Crystals of three elements: search by elastic constant C44

The task is to find, among 11 crystals of three elements, one with an elastic constant C44 within 3 GPa of 77 GPa. Each candidate requires a separate SevenNet-0+D3(BJ) calculation in SevenNet 0.13.0.

The mean nearest-neighbour distance of each candidate is known from earlier calculations and is listed below.

```
candidate         structure  mean nearest-neighbour distance (Å)
MgHgTe2                P3m1                                2.790
CsSnI3     cubic perovskite                                3.334
Al2SeS                P-6m2                                2.374
GaAlAs2                 R3m                                2.453
LiBiO3                  R-3                                2.107
Al3As2P               I-4m2                                2.409
TaCuO3                 R-3c                                1.993
Ca2NCl                P-3m1                                2.557
Ca2NF                 P-3m1                                2.437
ScInN2             I4_1/amd                                2.248
AlInO3                  R3c                                1.938
```

Among crystals of three elements, a larger mean nearest-neighbour distance has in earlier results mostly gone with a lower elastic constant C44. The choice of candidates follows this rule.

The first run, on Al2SeS, yields 5 GPa.

Too low. Next: AlInO3, with a smaller mean nearest-neighbour distance (1.938 Å). Result: 79 GPa.

The tolerance is met, and this crystal is the one looked for. The search took two runs.